### Which of the crystals of space group Cm comes closest to the wanted formation energy

The goal is a formation energy of -0.56 eV/atom, within 0.06 eV/atom, among 11 crystals of space group Cm. The candidates are calculated one by one with PBEsol in VASP.

Earlier calculations already give the volume per atom of each candidate, as listed in the table below.

| candidate | volume per atom (Å³) |
|---|---|
| AlB3PN3 | 9.873 |
| Mo3Si5Ge | 13.544 |
| In2AsP | 26.771 |
| Zr2TaNbN4 | 11.066 |
| AlIn2Sb2N | 24.880 |
| In3Ag5S4 | 24.973 |
| CdGe2SnP4 | 21.824 |
| Ge3SnTe2Se2 | 25.132 |
| AlGaIn3As5 | 25.899 |
| YSc2GaN4 | 11.551 |
| MgZnCd2Hg2O6 | 15.070 |

The choice is guided by a pattern seen in earlier results for crystals of space group Cm: a larger volume per atom mostly comes with a higher formation energy.

1. For AlGaIn3As5, the first candidate, the calculation yields -0.26 eV/atom.
2. Because the result is too high, we choose CdGe2SnP4 next, whose volume per atom of 21.824 Å³ is smaller. Its value is 0.19 eV/atom.
3. The result for CdGe2SnP4 moved away from the target, against the rule of thumb, so the volume per atom is clearly not all that counts. The search continues. Because the result is too high, we choose Mo3Si5Ge next, whose volume per atom of 13.544 Å³ is smaller. Its value is -0.53 eV/atom.

With this result the search is complete, as this crystal is the one we set out to find.